Here the volume per atom of FeNiB2 (Pmn2_1) should come out at 8.96 Å³, within 0.06 Å³. The unknown is the share of Ni replaced by Pd. We search for it with r2SCAN runs in the unnamed code. Bear in mind that the runs are limited to 0, 25, 75 and 100 %.

At 25 %, the starting point, the value is 8.05 Å³. This falls short of the target. One result alone does not show the direction, so the next run is at 0 %. It returns 7.72 Å³. From the last two runs, a linear estimate gives roughly 94 %. The closest setting we can use is 100 %. There the value is 8.94 Å³. The result falls within the tolerance. No further runs are needed.